The target is a density of states at the Fermi level of 0.538 states/eV per atom for Ti2TeSe2S (P3m1), with a tolerance of 0.010 states/eV per atom. Runs with LDA in SIESTA are made at different values of the pressure until it is met. No settings other than 0, 2, 4 and 8 GPa can be run.

Starting at 8 GPa, the calculation returns 0.752 states/eV per atom. The first run used an extreme setting, and its value was too high. Only settings on one side therefore remain. The next run uses 2 GPa. It gives 0.543 states/eV per atom. With this value the target is reached within the tolerance. The search is complete.